Silicon vacancies: looking for a suitable defect formation energy

To find a crystal with a defect formation energy of 1.3 eV (within 0.2 eV) among 10 silicon vacancies, I ran PBEsol calculations in VASP, one candidate after another.

The candidates' outward shifts of the neighbours, from calculations done earlier, are set out in this table:

```
candidate    crystal structure                                                      defect  mean outward shift of neighbours (Å)
Si3GeSn2                  P3m1        Si vacancy (next to 3 Ge and 1 Si), cell of 23 atoms                                -0.546
HfTaSi2                   R-3m                                Si vacancy, cell of 27 atoms                                 0.015
Si                        Ia-3                                Si vacancy, cell of 31 atoms                                -0.409
MoSiGe                    I4mm                                Si vacancy, cell of 26 atoms                                -0.006
Si7SnC8                     Cm                  Si vacancy (site 2 of 7), cell of 31 atoms                                 0.448
CoNi3Si8                  Pmmm  Si vacancy (next to 2 Co, 2 Ni and 6 Si), cell of 23 atoms                                -0.009
Ni3Si               Cu3Au type                                Si vacancy, cell of 31 atoms                                -0.001
Si4GeSn3                   R3m                  Si vacancy (site 3 of 4), cell of 31 atoms                                -0.250
Ni3PdRu4Si4                 Pm  Si vacancy (next to 6 Ni, 1 Pd and 2 Ru), cell of 23 atoms                                -0.026
Si5GeN8                     Pm                  Si vacancy (site 1 of 5), cell of 27 atoms                                 0.103
```

Within silicon vacancies, earlier results point to a higher defect formation energy for those with a larger outward shift of the neighbours in most cases, so I used that as a guide.

I started with the Si vacancy in HfTaSi2, which came out at 1.8 eV. With the result too high, I turned to the Si vacancy in CoNi3Si8, which has a smaller outward shift of the neighbours (-0.009 Å), and obtained 2.0 eV. The value for the Si vacancy in CoNi3Si8 moved away from the target rather than towards it, a sign that the outward shift of the neighbours alone doesn't decide things. Since the result is above the target, I picked the Si vacancy in Ni3PdRu4Si4, whose outward shift of the neighbours is smaller, at -0.026 Å. It came out at 3.6 eV. With the Si vacancy in Ni3PdRu4Si4 the search went backwards, despite the rule of thumb, so the outward shift of the neighbours evidently isn't everything. Being above the target, this pointed towards a smaller outward shift of the neighbours, so I took the Si vacancy in Si4GeSn3 next, with an outward shift of the neighbours of -0.250 Å, and got 1.4 eV. So this is the crystal in question, and the search ended after four runs.